Which biaxial strain in the (001) plane gives Co2Cu4PdPt (P4mm) a density of 11.034 g/cm³, within 0.006 g/cm³? We address this with PBE calculations in VASP 6.6.1. Calculations are available only at -0.75, 0, +0.75 and +1.5 %.

At +0.75 %, the first calculation yields 10.953 g/cm³. The current result is too low. It is known that stretching a crystal usually lowers its density. This points to 0 %, which yields 10.992 g/cm³. A straight line through the last two runs reaches the target near −0.81 %. The nearest available setting is −0.75 %. It gives 11.035 g/cm³. This agrees with the target within the tolerance, and the search ends.